This section determines, by AM05 calculations in VASP 6.6.1, the pressure that brings the band gap of SiO2 (Pa-3) to 4.737 eV with a tolerance of 0.010 eV. It should be borne in mind that the workflow permits runs at 0, 1.5, 3 and 6 GPa alone.

Starting at 0 GPa yields 4.451 eV. Next is 3 GPa, which gives 4.594 eV. It was chosen because the first run, at an extreme of the range, gave a value below the target, so only one side of the range was left to search. The last two points, joined by a straight line, meet the target at around 6.0 GPa. Taking the nearest available setting, 6 GPa, the result is 4.733 eV. The search therefore stops at 6 GPa, where the value of 4.733 eV meets the target of 4.737 eV. In all, three runs were needed.